This entry searches for the biaxial strain in the (0001) plane at which Ge3Sn (P6_3mc) has a mean nearest-neighbour distance of 2.5119 Å, within 0.0007 Å. All runs use GFN1-xTB in tblite. Runs are available only at -1, -0.5, 0, +0.5 and +1 %.

The search starts at 0 %. The result is 2.5164 Å. Current value: too high. It is known that stretching a crystal usually moves its atoms apart. That points to -0.5 %, which gives 2.5136 Å.

The last two runs, joined by a straight line, point to about -0.80 %. The closest available setting is -1 %, which gives 2.5103 Å. No setting meets the target. The target of 2.5119 Å lies between the results for -1 % and -0.5 %, but neither is within the tolerance. The closest is -1 %, with 2.5103 Å. A straight line between the two results reaches 2.5119 Å at about -0.76 %.

Each run from the text above is listed here in the order it was done.

```
strain (%)  mean nearest-neighbour distance (Å)
0                                        2.5164
-0.5                                     2.5136
-1                                       2.5103
```